The strain along [0001] under uniaxial stress required for ZrHfPb2O6 (R3m) to have an effective hole mass of 0.88 mₑ, within a tolerance of 0.01 mₑ, is found through a series of r2SCAN calculations in VASP 6.6.1. Runs can be carried out at -0.8, 0, +0.8 and +1.6 %, and at no other setting.

Starting at 0 %, the calculation returns 0.85 mₑ.

As the value falls short of the target and the direction of change is not yet known, a further run at +1.6 % is made. It yields 0.91 mₑ.

Following a straight line through the two latest results leads to about +0.80 %. The nearest setting, +0.8 %, produces 0.88 mₑ.

This value lies within the tolerance of the target, so the search stops here.